Which of 10 crystals that contain lithium has a Debye temperature of 271.3 K, within 20.0 K? We answer this by calculating candidates one by one with PBE in VASP. We already know the mean atomic mass of every candidate, as the table below shows.

```
candidate     structure  mean atomic mass (u)
Li3NO4             Pnma                    12
LiNiH2           P4/mmm                    17
Li4SiO4            Cmcm                    13
Li2NbBiO6            R3                    41
LiAgS      half-Heusler                    49
Li2CdCl4         spinel                    38
LiAgO            P4/mmm                    44
NaLi3H4            Pmmm                     6
LiAgCl2          Pmn2_1                    46
LiBeAs         P6_3/mmc                    30
```

Earlier results for crystals that contain lithium show that those with a higher mean atomic mass mostly have a lower Debye temperature. This guides the choice of the next candidate.

1. A first calculation for LiNiH2 yields a Debye temperature of 684.7 K.
2. The result is too high. Following the rule of thumb, we pick LiAgO, which has a higher mean atomic mass of 44 u, and obtain 344.0 K.
3. Being above the target, this points to a higher mean atomic mass, so we try LiAgS at 49 u. It yields 261.8 K.

This is the crystal that was sought, so the search ends here.